Target for this series: a strain normal to the plane of -1.54 % for SiGe15 (P3m1), within 0.20 %, by adjusting the biaxial strain in the (0001) plane. Calculations are done with GFN1-xTB in tblite 0.8.0. Only the settings -2.4, -1.2, +1.2 and +2.4 % were available for the calculations.

At -1.2 %, the result was 0.80 %. The present result is too high, and because a crystal that is stretched in a plane usually gets thinner across it, the appropriate side of the range is clear. The next run, at +2.4 %, returned -1.48 %. The target is thus met within the tolerance, and the search concludes.